### Finding the biaxial strain in the (001) plane that gives ZrS3 (P2_1/m) the wanted minimum direct gap

Our question is this: which biaxial strain in the (001) plane brings the minimum direct gap of ZrS3 (P2_1/m) to 0.91 eV, to within 0.03 eV? To find out, we run calculations with LDA in VASP 6.6.1. Before these calculations, the crystal structures had been relaxed with a different method, r2SCAN+D3(BJ). The available settings are -2, -1, 0, +1 and +2 %, and runs can only be done at these values.

We start at 0 % and get 1.08 eV. That is too high, and one run alone does not tell us which way to go, so we make a second run at −2 %. It gives 0.82 eV.

A straight line through the last two runs reaches the target at about −1.3 %. The nearest setting available is −1 %, and it gives 0.98 eV. No setting hits the target of 0.91 eV. It falls between the results for −2 % and −1 %, which sit next to each other, yet both miss by more than the tolerance. The nearest result comes from −1 %: 0.98 eV. Drawing a straight line between the two gives an estimate of about −1.4 %.